The thickness of a film with (0001) faces is to be found at which InNi3 (P6_3/mmc) has a surface energy of 1.777 J/m², within 0.002 J/m². Calculations are done with PBEsol in the unnamed plane-wave code. Runs are restricted to the settings 4.2, 6.2, 8.3 and 10.4 Å.

The search begins at 4.2 Å, which gives 1.673 J/m². The result from the first run, made at one end of the settings, is too low. The search is thus confined to one side, and 6.2 Å follows. The value obtained is 1.771 J/m².

Not far enough yet. Continuing in the same direction, the run at 10.4 Å gives 1.776 J/m². The target is reached within the tolerance, and the search is stopped.